### Finding the biaxial strain in the (001) plane that gives AlNiF5 (Immm) the wanted density

Task: find the biaxial strain in the (001) plane at which the density of AlNiF5 (Immm) reaches 3.66 g/cm³, within 0.01 g/cm³. We answer this with CHGNet 0.3.0 calculations in the chgnet package. Pick the setting from this list: -1.6, -0.8, 0, +0.8 and +1.6 %. Other values cannot be run.

We start at −0.8 %. The result is 3.71 g/cm³.

So far the result is too high. We use a known fact here: stretching a crystal usually lowers its density. This points to +0.8 %, which gives 3.61 g/cm³.

A straight line through the last two points crosses the target near 0.00 %. The closest setting we can run is 0 %. It gives 3.66 g/cm³.

That meets the target of 3.66 g/cm³. No more runs are needed.

For reference, the table below lists the runs in the order in which they were carried out.

| strain (%) | density (g/cm³) |
|---|---|
| −0.8 | 3.71 |
| 0.8 | 3.61 |
| 0 | 3.66 |